Search over pressure for a wanted lattice parameter b of Cu4SiCO6 (C2)

This search looked for the pressure that brought the lattice parameter b of Cu4SiCO6 (C2) to 11.20 Å, with a tolerance of 0.06 Å, using RPBE in SIESTA. The workflow allowed runs at 0, 2, 4 and 8 GPa and at no other settings.

At 0 GPa, the first run gave 11.47 Å. At this point the result was too high. It is known that pressure usually shortens the lattice parameters. The search therefore moved to 4 GPa, which gave 10.90 Å.

A linear estimate from the last two runs put the target at about 1.9 GPa, so the next run was made at the nearest available setting, 2 GPa. It gave 11.18 Å. This met the tolerance, and no further runs were needed. In total, three runs were made.